Calculations with r2SCAN+rVV10 in the unnamed plane-wave code were run to find the biaxial strain in the (10-10) plane that brings the volume per atom of Mo2C (CdI2 type) to 12.336 Å³, within 0.020 Å³. Runs are restricted to -1.5, -0.75, 0, +0.75 and +1.5 %, and no intermediate settings can be computed.

Starting at −1.5 %, the calculation yields 12.168 Å³. So far the value is too low. Since stretching a crystal usually gives it more volume, the next setting lies on the side that corrects this, and −0.75 % gives 12.284 Å³. The last step went the right way but not far enough, so the next run is at 0 %, further on. It gives 12.403 Å³. No setting reaches the target. The results for the neighbouring settings −0.75 % and 0 % lie on either side of 12.336 Å³, but neither is within the tolerance. Closest is −0.75 %, at 12.284 Å³. A straight line between the two results crosses 12.336 Å³ at about −0.42 %.

All runs described above are listed below in the order in which they were made.

| strain (%) | volume per atom (Å³) |
|---|---|
| −1.5 | 12.168 |
| −0.75 | 12.284 |
| 0 | 12.403 |